The aim was to find the pressure for which the change in volume per atom of Zn6WO8 (Fm-3m) equals −2.7 % to within 0.2 %. To this end, LDA calculations were run with Quantum ESPRESSO 7.5. For this search, computations are limited to the settings 2, 4, 6 and 8 GPa.

The first run, at 8 GPa, gave −5.0 %. A value below the target was obtained in the first run, which used a setting at one end of the range. The search is therefore continued on the one remaining side, with 6 GPa. The result is −3.8 %.

According to a straight line through the last two runs, the target lies at about 4.2 GPa. The closest setting available, 4 GPa, gave −2.6 %. This lies within the tolerance, and the search is ended.